The aim was to find the number of layers at which the band gap of SnSe2 (CdI2 type) reached 1.254 eV, within 0.003 eV. Calculations with HSEsol in VASP 6.6.1 were used. Structure relaxation had been done earlier with PBE+D3(BJ). Runs were possible only at 1, 2, 3 and 4 layers.

A first calculation at 3 layers returned 1.248 eV.

One run below the target left the direction open, so the next was made at 2 layers. It gave 1.255 eV.

As this lay within the tolerance, the search stopped here, having used two runs.